Using VASP 6.6.1 at the r2SCAN level, we searched for the biaxial strain in the (001) plane giving PbS (rock salt) a density of 7.09 g/cm³, within 0.02 g/cm³. Calculations can only be run at the following settings: 0, +1, +2 and +3 %.

Starting at 0 %, we obtain 7.45 g/cm³. So far the result is too high, and stretching a crystal usually lowers its density. That points to +2 %, which gives 7.20 g/cm³. The last two points, joined by a straight line, meet the target at about +2.9 %. We used +3 %, the nearest setting, which gives 7.08 g/cm³. That is within the tolerance of the target, so the search stops here.